Which of the oxygen-doped crystals that contain nitrogen has the required change in volume per atom

Target: a change in volume per atom of 1.6 %, within 0.1 %. Candidates: 10 oxygen-doped crystals that contain nitrogen. Method: PBE in the unnamed code, one crystal per run. Earlier calculations give the following values of distance to the site's neighbours for the candidates:

<table>
<tr><th>candidate</th><th>crystal structure</th><th>defect</th><th>mean distance to neighbours (Å)</th></tr>
<tr><td>Zr3CN</td><td>R3c</td><td>O-doped, cell of 30 atoms</td><td>2.33</td></tr>
<tr><td>InN</td><td>wurtzite</td><td>O-doped, cell of 36 atoms</td><td>2.26</td></tr>
<tr><td>Sc3HfN4</td><td>Pm-3m</td><td>O-doped, cell of 32 atoms</td><td>2.31</td></tr>
<tr><td>VRuN</td><td>I-4m2</td><td>O-doped, cell of 30 atoms</td><td>2.14</td></tr>
<tr><td>TaNbCN</td><td>Pmm2</td><td>O-doped, cell of 32 atoms</td><td>2.28</td></tr>
<tr><td>AlN</td><td>wurtzite</td><td>O-doped, cell of 48 atoms</td><td>1.97</td></tr>
<tr><td>Ti5C2N3</td><td>C2/m</td><td>O-doped, cell of 30 atoms</td><td>2.21</td></tr>
<tr><td>Si3Ge3N8</td><td>Cc</td><td>O-doped, cell of 28 atoms</td><td>1.92</td></tr>
<tr><td>MoN</td><td>P6_3mc</td><td>O-doped, cell of 32 atoms</td><td>2.25</td></tr>
<tr><td>Sc3AlGa2N6</td><td>Cm</td><td>O-doped, cell of 36 atoms</td><td>2.12</td></tr>
</table>

In earlier results for oxygen-doped crystals that contain nitrogen, candidates with a larger distance to the site's neighbours mostly showed a smaller change in volume per atom. That trend guides the selection here.

First up is O-doped Zr3CN, with a calculated change in volume per atom of -0.6 %. The result falls short, so we pick O-doped AlN, with a smaller distance to the site's neighbours of 1.97 Å. Its result is 0.9 %. That is below the target, so the next candidate should have a smaller distance to the site's neighbours: O-doped Si3Ge3N8, whose distance to the site's neighbours is 1.92 Å. It gives 1.6 %. That result is within the tolerance, so this crystal is the one sought.